The volume per atom of crystals that contain magnesium and a search for a target value

The task: among 10 crystals that contain magnesium, find one whose volume per atom is 20.70 Å³, within 0.40 Å³. We run PBE+D3(BJ) in CP2K for one crystal at a time. We do not need to calculate the mean atomic mass. It is known for all candidates:

| candidate | structure | mean atomic mass (u) |
|---|---|---|
| LiMg | CsCl type | 15.62 |
| MgZn2CdO4 | Cm | 41.43 |
| MgZn4Se4S | Imm2 | 63.38 |
| NaMgHBr2 | P2/m | 41.62 |
| MgAuSn | half-Heusler | 113.33 |
| MgSiN2 | Pna2_1 | 20.10 |
| MgAl2 | I4/mmm | 26.09 |
| MgS2 | R-3m | 29.48 |
| MgZn3Te4 | Amm2 | 91.36 |
| Lu2MgS4 | spinel | 71.78 |

Earlier results for crystals that contain magnesium show that those with a higher mean atomic mass mostly have a larger volume per atom. We use this to guide the choice.

First up is MgZn4Se4S, with a volume per atom of 22.85 Å³.

We are above the target. So we look for a lower mean atomic mass. NaMgHBr2, at 41.62 u, gives 20.88 Å³.

So the search ends here, after two runs. This is the crystal we wanted.